Dependence of the mean nearest-neighbour distance of In8TeSe6S (R3m) on biaxial strain in the (0001) plane

At which biaxial strain in the (0001) plane does the mean nearest-neighbour distance of In8TeSe6S (R3m) come to 2.623 Å, within 0.001 Å? The question is addressed by calculations with PET-OMat-S+D3(BJ), carried out in UPET. Calculations are available only at -3, -2, -1 and 0 %, so the question can be answered only for these settings.

For the first run, at -1 %, the value obtained is 2.640 Å.

As the result is too high and stretching a crystal usually moves its atoms apart, the search moves to -2 %. That run gives 2.631 Å.

The last two runs, joined by a straight line, point to roughly -2.9 %. Since -3 % is the nearest setting available, it is calculated next and gives 2.623 Å.

In total three runs were needed, as this result falls within the tolerance.